### Finding the biaxial strain in the (001) plane that gives Cs2BaSnI6 (P4/m) a chosen in-plane stress

Task: find the biaxial strain in the (001) plane that gives Cs2BaSnI6 (P4/m) an in-plane stress of -0.32 GPa, within 0.03 GPa. The answer comes from PET-MAD-S 1.6 calculations done in UPET. Only -1, -0.5, +0.5 and +1 % are possible as settings for the runs.

At +1 %, the first value is 0.26 GPa. The current result is too high, and more stretching needs more tensile stress. The search therefore continues with +0.5 %, which gives 0.14 GPa. A linear estimate from the last two runs points to about -1.42 %. The closest setting on offer is -1 %. It gives -0.31 GPa. That meets the target within the tolerance, so the search finishes with three runs.